**The strain along [0001] under uniaxial stress at which SiGe6Sn (P3m1) reaches a target volume per atom**

At which strain along [0001] under uniaxial stress does the volume per atom of SiGe6Sn (P3m1) come to 23.88 Å³, within 0.05 Å³? We determine this with PBEsol in Quantum ESPRESSO. The available settings are -1.5, 0, +1.5 and +3 %, and no others.

Our first run uses +1.5 % and returns 24.03 Å³. The value so far is too high. Since stretching a crystal usually gives it more volume, the next run moves to -1.5 %, which gives 23.57 Å³.

From a linear estimate through the last two runs, the target lies at about +0.5 %. The closest setting we can use is 0 %, which gives 23.80 Å³. Neither 0 % nor +1.5 % gives a result within the tolerance, although the target of 23.88 Å³ lies between them and no setting exists in between. The nearest result belongs to 0 %, with 23.80 Å³, and a straight line through both results meets the target at approximately +0.5 %.